Among 14 films that contain sodium, I wanted to find one with an ionisation energy of 6.5 eV, allowing 0.3 eV. Rather than calculating all of them, I computed the ionisation energy with HSE06 in VASP for one candidate after another. I did not relax the structures with the method used for the properties but beforehand, with PBEsol. The following table summarises the band gap of each candidate, taken from calculations carried out earlier.

```
candidate        crystal structure                     film  band gap (eV)
NaBH4(001)                P4_2/nmc                   11.6 Å           6.92
Na3Sb(0001)               P6_3/mmc                    4.7 Å           1.11
NaInSe2(11-20)                R-3m                    7.9 Å           2.77
NaBS2(110)                  P2_1/c                    8.5 Å           3.13
NaLi9O5(311)                     –  14 Å, Na at the surface           2.39
Na3I2Br(11-20)               P-6m2                    8.6 Å           4.64
NaSnSb(10-10)               P6_3mc                    3.7 Å           1.06
Na2AgCl3(001)                    –   8 Å, Na at the surface           3.51
Na2LiBi(10-10)                   –   9 Å, Li at the surface           0.32
NaAsClF5(001)                    –   8 Å, Cl at the surface           5.44
NaAsBrF5(001)                    –   8 Å, Br at the surface           4.50
Na2YBiS4(11-20)                  –    8 Å, Y at the surface           3.47
Na3Bi(0001)               P6_3/mmc                   14.4 Å           0.45
NaAsHF5(001)                     –    8 Å, H at the surface           7.52
```

In earlier results for films that contain sodium, the band gap and the ionisation energy have mostly risen together, a larger band gap going with a higher ionisation energy. I follow this trend in picking the next candidate.

The first candidate is NaAsClF5(001), with an ionisation energy of 9.4 eV. As the value is too high, I went on to NaLi9O5(311), whose band gap of 2.39 eV is smaller. The calculation gives 3.5 eV. A straight line through the last two results puts the target at a band gap of about 3.94 eV. Of the remaining candidates, Na2AgCl3(001) comes nearest, at 3.51 eV, and it gives 5.7 eV. Since the value falls short of the target, the next candidate should have a larger band gap. I chose NaAsBrF5(001) (4.50 eV) and obtained 8.5 eV. The search therefore ends without a match. Taken together with the rule I followed in choosing candidates, the results so far place the wanted crystal at a band gap between 3.51 eV and 4.50 eV, yet none of the candidates I have not tried falls in that interval. The nearest result came from Na2AgCl3(001), at 5.7 eV.